**Search of crystals that contain selenium for a given minimum direct gap**

This search looks for a crystal among 13 crystals that contain selenium whose minimum direct gap comes to 1.493 eV, to within 0.100 eV. Each is calculated in turn with PBE0 in PySCF 2.15.1. Structures were relaxed beforehand with PBEsol. Available beforehand: mean atomic mass for every candidate.

```json
[
  {"candidate": "Zn2TeSe (R3m)", "mean atomic mass (u)": 84.33},
  {"candidate": "Cd2TeSe (R3m)", "mean atomic mass (u)": 107.85},
  {"candidate": "ZnHg2Se3 (I-4m2)", "mean atomic mass (u)": 117.25},
  {"candidate": "Cd3SeS2 (P3m1)", "mean atomic mass (u)": 80.05},
  {"candidate": "PbSe (rock salt)", "mean atomic mass (u)": 143.09},
  {"candidate": "InCuSe2 (I-42d)", "mean atomic mass (u)": 84.08},
  {"candidate": "Cd4TeSe3 (Pmm2)", "mean atomic mass (u)": 101.77},
  {"candidate": "CdSe (zinc blende)", "mean atomic mass (u)": 95.69},
  {"candidate": "TaCu3Se2S2 (Cmm2)", "mean atomic mass (u)": 74.21},
  {"candidate": "ZnCdSe2 (P-4m2)", "mean atomic mass (u)": 83.93},
  {"candidate": "CaSe (rock salt)", "mean atomic mass (u)": 59.52},
  {"candidate": "Zn2CdHgSe4 (P3m1)", "mean atomic mass (u)": 94.96},
  {"candidate": "HgCdSe2 (P-4m2)", "mean atomic mass (u)": 117.74}
]
```

The choice follows a trend seen before in crystals that contain selenium. A higher mean atomic mass there mostly means a smaller minimum direct gap. First candidate: Cd4TeSe3. Minimum direct gap: 1.778 eV. The result is above target, so ZnHg2Se3, with a higher mean atomic mass of 117.25 u, is next. It gives 0.827 eV. From a linear estimate, the target lies at a mean atomic mass of about 106.41 u. Cd2TeSe has 107.85 u and yields 1.521 eV. This crystal meets the target within tolerance. The search stops here.